The aim of this search is to find the biaxial strain in the (111) plane at which the volume per atom of CdSe (zinc blende) reaches 29.2 Å³, within 0.1 Å³. The question is answered with PBE+D3(BJ) calculations in Quantum ESPRESSO 7.5. Runs can be carried out only at -1.5, -0.75, 0, +0.75 and +1.5 %, so the answer has to be found among these settings.

The initial run is made at 0 % and gives 28.7 Å³. So far the value is too low. Since stretching a crystal usually gives it more volume, the next setting should lie on the side that corrects this, and +0.75 % was chosen. It gave 28.9 Å³. Drawing a straight line through the last two runs places the target near +1.88 %. The closest setting that can be used is +1.5 %, and there the result is 29.1 Å³. This is close enough to the target to end the search, which took three runs in total.

Each of the runs mentioned above is listed in the table that follows, in the order of calculation.

```
strain (%)  volume per atom (Å³)
0                           28.7
0.75                        28.9
1.5                         29.1
```